The task is to find the share of Ni replaced by Co at which the lattice parameter a of Ni3Sn2S2 (R-3m) reaches 5.48 Å, within 0.01 Å. Each run is a PET-OMat-S calculation in UPET 0.3.1. The workflow accepts 0, 33.3, 66.7 and 100 % as settings and no others.

The first run, at 0 %, gives 5.52 Å.
With the first run at an end of the range and its value too high, only one direction is left to explore. The workflow continues with 66.7 %: 5.43 Å.
Drawing a straight line through the last two results puts the target near 30 %. The next run uses 33.3 % and gives 5.48 Å.
This value is close enough to the target, and the search stops here.

For reference, the runs described above appear below in the order of execution.

| share replaced (%) | a (Å) |
|---|---|
| 0 | 5.52 |
| 66.7 | 5.43 |
| 33.3 | 5.48 |